## Finding the pressure at which HfTaNb2N4 (P2/m) attains a chosen volume per atom

Using PBEsol in SIESTA, I searched for the pressure at which the calculated volume per atom of HfTaNb2N4 (P2/m) equals 10.65 Å³ to within 0.02 Å³. Calculations can be carried out only at the following settings: 0, 2.5, 5 and 10 GPa.

My first run used 2.5 GPa and gave a value of 10.70 Å³. It is known that pressure lowers the volume per atom. As my value so far was too high, I moved to 5 GPa, where the calculation gave 10.62 Å³. Neither 2.5 GPa nor 5 GPa brought the result within the tolerance, although these adjacent settings bracket the target of 10.65 Å³. The best of the two is 5 GPa, at 10.62 Å³. By linear interpolation, the target would be met at approximately 4.1 GPa.